Calculations with PBEsol+D3(BJ) in GPAW determine the share of Ga replaced by Al at which the density of GaBAsN (P-6m2) comes to 3.9 g/cm³, within 0.1 g/cm³. Runs can be performed at 0, 33.3, 66.7 and 100 % and at no other setting.

Starting at 0 % gives 4.6 g/cm³.

The first run used an extreme setting and gave a value that is too high, which leaves settings on one side only. The next is 33.3 %, giving 4.3 g/cm³.

A straight line through the last two runs reaches the target at about 78 %. The nearest available setting, 66.7 %, gives 3.9 g/cm³.

The result is within the tolerance, so the search stops here, after three runs.

Below, the same runs appear in the order in which they were carried out.

```
share replaced (%)  density (g/cm³)
0                               4.6
33.3                            4.3
66.7                            3.9
```